The lattice parameter c of TaNbC2 (P4/mmm) is to be brought to 4.430 Å, within 0.002 Å, by choosing the pressure. The calculations use VASP with PBEsol. Calculations can be done at 0, 2.5, 5 and 10 GPa and at no other setting.

Starting at 5 GPa, the result is 4.423 Å. It is known that pressure usually shortens the lattice parameters. With the current value too low, the search continues at 0 GPa, which yields 4.445 Å. A linear estimate from the last two runs puts the target at about 3.4 GPa. The nearest available setting, 2.5 GPa, gives 4.434 Å. The search ends without a setting within the tolerance. Between 2.5 GPa and 5 GPa, which are adjacent, the result crosses 4.430 Å, and 2.5 GPa comes closest with 4.434 Å. Interpolating linearly between them gives roughly 3.4 GPa.

For reference, the runs are listed below in the sequence in which they were performed.

| pressure (GPa) | c (Å) |
|---|---|
| 5 | 4.423 |
| 0 | 4.445 |
| 2.5 | 4.434 |